### Searching among crystals that contain lutetium for a given band gap

We have 10 crystals that contain lutetium and want one with a band gap of 2.417 eV, allowing 0.200 eV. Calculations with LDA in GPAW 26.7.0 are made for one candidate at a time. We did not relax the structures with the same method: that step had already been done with r2SCAN. Before any calculation, we already know the mean atomic mass of each candidate, as listed below.

<table>
<tr><th>candidate</th><th>structure</th><th>mean atomic mass (u)</th></tr>
<tr><td>LuScO3</td><td>R3m</td><td>54</td></tr>
<tr><td>Lu3NbO7</td><td>Cmmm</td><td>66</td></tr>
<tr><td>Lu2Si2O7</td><td>Fd-3m</td><td>47</td></tr>
<tr><td>LuScTa2O8</td><td>Cm</td><td>59</td></tr>
<tr><td>LuSe</td><td>rock salt</td><td>127</td></tr>
<tr><td>Lu4Se3S</td><td>Pm-3m</td><td>121</td></tr>
<tr><td>LuYScAlO6</td><td>R3</td><td>43</td></tr>
<tr><td>LuYSi2O7</td><td>C2</td><td>39</td></tr>
<tr><td>LaLuTaNbO8</td><td>P2</td><td>60</td></tr>
<tr><td>Lu2Pd2Sn</td><td>P4/mbm</td><td>136</td></tr>
</table>

Earlier results for crystals that contain lutetium show that those with a higher mean atomic mass mostly have a smaller band gap. We use this to guide the choice.

1. The search opens with LuSe. Its band gap is 0.000 eV.
2. The result is below the target. We therefore try Lu3NbO7, with a lower mean atomic mass of 66 u, and obtain 2.507 eV.

This value is within the tolerance, so this crystal is the one we wanted.